### Strain along [001] under uniaxial stress and the volume per atom of SiO2 (C222_1)

The target was a volume per atom of 15.54 Å³, within 0.03 Å³, for SiO2 (C222_1), to be reached by choosing the strain along [001] under uniaxial stress. The calculations were done with PBE in ABINIT. Runs were possible only at -2, -1, 0, +1 and +2 %.

The starting point was 0 %, where the value came out as 15.72 Å³.

The value so far was too high. Since stretching a crystal usually gives it more volume, the next run used -1 %, which gave 15.56 Å³. The result matched the target of 15.54 Å³ within the tolerance, and no further runs were made.